Search over share of Ca replaced by Pb for a target density in Ca (fcc)

Below, the share of Ca replaced by Pb is varied for Ca (fcc) until its density lies within 0.500 g/cm³ of 1.622 g/cm³. The calculations were done in GPAW with PBE. Results can be looked up for the settings 0, 25, 50, 75 and 100 %, but not for any intermediate setting.

The search begins with a run at 100 %. The result is 10.800 g/cm³. With the first run at the edge of the range and its value too high, there is just one direction left. We continue with 75 % and obtain 9.011 g/cm³. That moved in the right direction but fell short, so we go on to 50 % and get 6.776 g/cm³.

The step helped but did not reach the target, so we continue in the same direction to 0 %. The result is 1.574 g/cm³. That is close enough to the target of 1.622 g/cm³, and the search ends after four runs. An interpolation between the runs suggests that exactly 1.622 g/cm³ corresponds to about 0.5 %.